For SiGeN2O (Cm), we look for the biaxial strain in the (001) plane that brings the minimum direct gap to 5.145 eV, within 0.020 eV. Each setting is calculated with HSE06@PBE, using GPAW. These values rest on structures relaxed earlier with PBEsol. Possible runs are restricted to the settings -1, 0, +1 and +2 %.

At −1 % the result is 5.284 eV. First run: extreme setting, value too high. Only the settings on one side remain, so 0 % comes next. Result: 5.146 eV. The result falls within the tolerance. No further runs are needed.